# CuBr (zinc blende): adjusting thickness of a film with (110) faces to reach a chosen mean nearest-neighbour distance

Using r2SCAN in VASP 6.6.1, we look for the thickness of a film with (110) faces at which the mean nearest-neighbour distance of CuBr (zinc blende) comes to 2.3803 Å, with a tolerance of 0.0020 Å. For this question, the available settings are 4, 6.1, 8.1 and 10.1 Å, and we cannot compute any values in between.

The search starts at 6.1 Å, where the result is 2.3704 Å. The value lies below the target. Since a single run does not tell us the direction, we try 10.1 Å next and obtain 2.3999 Å.

Because one result at 6.1 Å and one at 10.1 Å enclose the target, we place the next run at 8.1 Å, between them, which gives 2.3800 Å. With 2.3800 Å at 8.1 Å, the search reaches its target. It needs three runs.